Calculations with AM05 in SIESTA are used to find the pressure at which the minimum direct gap of PbS (rock salt) comes to 0.235 eV, to within 0.009 eV. Calculations are available only at 0, 1, 2 and 3 GPa.

Initially, a run is made at 0 GPa. It returns 0.424 eV. A value that is too high at the very edge of the range leaves only one direction open. Accordingly, 2 GPa is tried next, with a result of 0.302 eV.

A straight line through the two most recent results suggests the target near 3.1 GPa. The closest available setting is at 3 GPa, and there the value is 0.240 eV. This satisfies the tolerance. The search therefore ends, having required three runs in total.